# Search over share of Si replaced by Sn for a wanted density in SiGe (zinc blende)

Search over share of Si replaced by Sn for SiGe (zinc blende), target density 4.4 g/cm³ within 0.1 g/cm³, using PBEsol in GPAW. The settings are limited to 0, 25, 50, 75 and 100 %.

At 0 % the result is 3.9 g/cm³. Value too low at the extreme setting of the first run. That leaves settings on one side only. Next: 25 %, giving 4.4 g/cm³. The target of 4.4 g/cm³ is met within tolerance, so the search stops here.